Which of these 12 crystals that contain vanadium reaches a maximum atomic spin moment of 2.2 μB, within 0.1 μB? Candidates are calculated singly with PBE in SIESTA. Start from mean nearest-neighbour distance, known for each candidate from earlier calculations.

```
candidate      structure  mean nearest-neighbour distance (Å)
TiNb2VO8            C222                                1.989
NaVNiO4             Cmcm                                1.832
VSi5C6              P3m1                                1.909
Na3VSb2Cl2          Fmm2                                2.616
TaVO4               Cmmm                                1.999
VPtSi       half-Heusler                                2.523
TiVO4             Pmc2_1                                1.822
CaVCl5              C2/c                                2.425
TaVO4              I-4m2                                1.994
NaVS2                R3m                                2.564
MgVPI             P4/mmm                                2.776
NaVS2               R-3m                                2.565
```

Use the trend found earlier for crystals that contain vanadium: a larger mean nearest-neighbour distance mostly means a larger maximum atomic spin moment. First, NaVS2 (R-3m). Its maximum atomic spin moment comes out as 2.0 μB. To bring the value up, we choose a larger mean nearest-neighbour distance. Na3VSb2Cl2 has 2.616 Å and gives 2.2 μB. The search ends here: this crystal is the one sought, after two runs.